Ionisation energy among films that contain gallium

We search 14 films that contain gallium for an ionisation energy of 5.548 eV, within 0.080 eV, calculating one candidate at a time with PBEsol in Quantum ESPRESSO.

The mean nearest-neighbour distance of each candidate, known from earlier calculations, is listed below.

```
candidate,crystal structure,film,mean nearest-neighbour distance (Å)
GaAlN2(110),P4/mmm,10.4 Å,2.048
AlGa2N3(010),Imm2,4.7 Å,1.856
Al3GaInAs5(100),Imm2,4.1 Å,2.423
GaP(110),zinc blende,9.6 Å,2.336
GaAgTe2(110),I-42d,8.9 Å,2.621
LiGaO2(11-20),R-3m,4.4 Å,1.895
AlGaAsN(11-20),P3m1,7.1 Å,2.003
AlGaBP3(010),Imm2,3.6 Å,2.101
GaIn3N4(010),Cm,5.2 Å,1.998
Sc2GaN3(10-10),P-3m1,10.8 Å,2.047
GaAuO3(010),Cc,12.5 Å,1.913
Ga3As2P(10-10),P6_3mc,10.2 Å,2.379
AlGa3As3P(11-20),R3m,6.0 Å,2.406
GaInO3(001),C2/m,11.8 Å,1.895
```

The choice is guided by earlier results for films that contain gallium, in which a larger mean nearest-neighbour distance mostly coincides with a lower ionisation energy.

The first candidate is Al3GaInAs5(100), with an ionisation energy of 5.224 eV.

The value is too low, so we turn to GaP(110), whose mean nearest-neighbour distance is smaller at 2.336 Å. Its result is 5.318 eV.

A linear estimate from the last two results places the target near a mean nearest-neighbour distance of 2.123 Å. The closest remaining candidate is AlGaBP3(010), at 2.101 Å, with 5.218 eV.

The result for AlGaBP3(010) moved away from the target, against the rule of thumb, so the mean nearest-neighbour distance is not all that counts. The search continues. Being below the target, this calls for a smaller mean nearest-neighbour distance. GaIn3N4(010), at 1.998 Å, gives 5.304 eV.

Being below the target, this calls for a smaller mean nearest-neighbour distance. LiGaO2(11-20), at 1.895 Å, gives 5.512 eV.

This crystal meets the target of 5.548 eV within the tolerance, and the search stops.